# The mean nearest-neighbour distance of HfPtTeSe3 (single layer) as a function of biaxial strain in its plane: search for the target value

Sought is the biaxial strain in its plane at which HfPtTeSe3 (single layer) has a mean nearest-neighbour distance of 2.5896 Å, within 0.0005 Å. Calculations with PET-MAD-S 1.6 in UPET 0.3.1 are used. Results can be obtained at -0.8, 0, +0.8 and +1.6 % and at no intermediate or additional settings.

Starting at 0 %, the result is 2.5866 Å.

It is known that stretching a crystal usually moves its atoms apart. With the current value too low, +0.8 % was therefore chosen next, and 2.5899 Å was obtained.

Since the target is reached within the tolerance, the search is complete.